This section looks for the biaxial strain in the (0001) plane that gives Al2O3 (R-3c) a mean nearest-neighbour distance of 1.8888 Å, allowing a tolerance of 0.0020 Å. The calculations were carried out with RPBE in GPAW. Because the available runs cover just -0.75, 0, +0.75 and +1.5 %, the question can only be answered to the resolution of these settings.

At 0 %, the first calculation gives 1.8942 Å. It is known that stretching a crystal usually moves its atoms apart. As the result up to this point was too high, this pointed towards −0.75 %, which gave 1.8857 Å. None of the available settings met the tolerance. The target, 1.8888 Å, lies between the results for −0.75 % and 0 %, two neighbouring settings, and −0.75 % comes closest with 1.8857 Å. Drawing a straight line between the two results gives an estimate of about −0.48 % for the target.